VASP calculations with PBE guide the search. The target is a minimum direct gap of 3.568 eV for Si2GeN4 (Pm), within 0.010 eV. We vary the biaxial strain in the (001) plane. We restrict the search to the settings we can compute, which are -0.8, 0, +0.8 and +1.6 %.

The first run, at 0 %, gives 3.636 eV. This is above the target. We do not yet know the direction, so a second run at −0.8 % follows. It yields 3.684 eV. A straight line through the last two runs reaches the target at about +1.13 %. The nearest available setting is +0.8 %. It gives 3.568 eV. The result is within the tolerance, so no further run is needed.